# Searching crystals that contain carbon for a wanted minimum direct gap

We look for a minimum direct gap of 2.3 eV, within 0.1 eV, among 8 crystals that contain carbon, calculating one candidate at a time with r2SCAN in GPAW 26.7.0. The crystal structures were relaxed beforehand with another method, rev-vdW-DF2. The mean atomic mass of every candidate is already known:

\begin{tabular}{lrr}
\hline
candidate & structure & mean atomic mass (u) \\
\hline
GeC & P6\_3/mmc & 42 \\
BaSnCO & P3m1 & 71 \\
SiC & P6\_3/mmc & 20 \\
AlBCO & P3m1 & 16 \\
SnC & P6\_3/mmc & 65 \\
SiSnC2 & P-3m1 & 43 \\
SiC & R3m & 20 \\
GeSiC2 & P-3m1 & 31 \\
\hline
\end{tabular}

Among crystals that contain carbon, a higher mean atomic mass mostly goes with a smaller minimum direct gap, according to earlier results. This helps us choose.

First comes SiC (P6_3/mmc): 1.2 eV. Too low. We pick a crystal with a lower mean atomic mass, AlBCO (16 u), and get 2.3 eV. That is close enough to the target of 2.3 eV, so this crystal is the answer.